Finding the pressure that gives GaIn3As2P2 (Amm2) its wanted lattice parameter c

For GaIn3As2P2 (Amm2), we search for the pressure that brings the lattice parameter c to 11.7030 Å, within 0.0060 Å. Each run uses PBEsol in VASP. Only the settings 0, 0.5, 1 and 2 GPa are available for a run, and the search stays within them.

At 0 GPa, the first calculation yields 11.7596 Å.

The current result is too high. Since pressure usually shortens the lattice parameters, the next run moves to 1 GPa, which gives 11.7010 Å.

The run at 1 GPa gives 11.7010 Å, which meets the target of 11.7030 Å. The search takes two runs.

The runs suggest, by interpolation, that exactly 11.7030 Å lies at about 0.966 GPa.